In this example, the question is at which biaxial strain in its plane the electron affinity of Hf3Se2S4 (single layer) reaches 5.09 eV, within 0.01 eV. To answer it, we run calculations with PBEsol in VASP 6.6.1. One detail to keep in mind is that the crystal structures were relaxed with r2SCAN before these calculations were made. Keep in mind that runs can only be done at the following settings: -1.5, -0.75, 0, +0.75 and +1.5 %.

At 0 %, the first run comes out at 5.05 eV. That is too low. With only one run, we do not yet know which way to go, so a second run is made at −1.5 %. It gives 5.12 eV. A straight line through the last two runs reaches the target at about −0.86 %. The nearest available setting is −0.75 %, which gives 5.09 eV. Since this lies within the tolerance, no further runs are needed.